A target volume per atom among crystals of 5 elements

Which of 10 crystals of 5 elements has a volume per atom of 24.096 Å³, within 0.500 Å³? The volume per atom is calculated with PET-MAD-S 1.6 in UPET for one candidate at a time. The following table gives the known mean atomic mass of every candidate.

```
candidate      structure  mean atomic mass (u)
AlGa3In4PN7           Pm                 51.53
Zn4Cd8Te4SeS7         P1                 82.27
Al3GaSbAs2P         Amm2                 56.66
AlGa3Bi2SbP           Cm                100.86
ScZr2HfCu4Si8       I4mm                 55.30
Mg4ZnCd3Se3S5         Cm                 56.07
Al2GaIn2B3P8          Pm                 39.60
AlGa2InP2N2           P2                 46.40
BaSrZn2N2F2         P4mm                 52.72
BaSrHfTiO6           I-4                 54.73
```

Within crystals of 5 elements, earlier results link a higher mean atomic mass to a larger volume per atom in most cases. The candidates are chosen accordingly.

The first candidate is BaSrHfTiO6, with a volume per atom of 13.243 Å³. The result lies below the target. The search therefore moves to Zn4Cd8Te4SeS7, whose mean atomic mass is higher at 82.27 u, and obtains 26.532 Å³. The result lies above the target. The search therefore moves to Al3GaSbAs2P, whose mean atomic mass is lower at 56.66 u, and obtains 23.778 Å³. With this result the search for a crystal matching 24.096 Å³ is complete.